Tuning the volume per atom of TaGeSnC (P3m1) by pressure

We searched for the pressure that brings the volume per atom of TaGeSnC (P3m1) to 18.43 Å³ within 0.06 Å³, calculating each setting with PET-MAD-S 1.6 in UPET. Calculations are available only at 0, 2, 4 and 6 GPa, so the answer is limited to these settings.

The search began at 0 GPa, where the value is 19.62 Å³.

The value so far is too high, and since pressure lowers the volume per atom, the next run moved to 2 GPa, which gave 19.18 Å³.

From a straight line through the two latest points, the target should lie at about 5.4 GPa. The closest setting, 6 GPa, gives 18.40 Å³.

The target, 18.43 Å³, is thus reached within the tolerance after three runs, and the search ends.